### Locating the strain along [0001] under uniaxial stress at which Cs2PtC2 (P-3m1) attains a prescribed volume per atom

This section follows a search for the strain along [0001] under uniaxial stress that gives Cs2PtC2 (P-3m1) a volume per atom of 29.71 Å³, within 0.04 Å³, the volume per atom being calculated with SCAN in GPAW. The search is confined to the settings 0, +1.5, +3 and +4.5 %, since these are the only ones at which a run can be made.

At 0 %, the starting point, the result is 28.89 Å³. It is known that stretching a crystal usually gives it more volume. With the current value too low, this fixes the side on which the search must continue, and the run with +1.5 % returned 29.15 Å³. A linear estimate from the last two results places the target at about +4.7 %, so the next run is made at +4.5 %, the closest setting available, and gives 29.70 Å³. That is close enough to 29.71 Å³, so no further run is needed.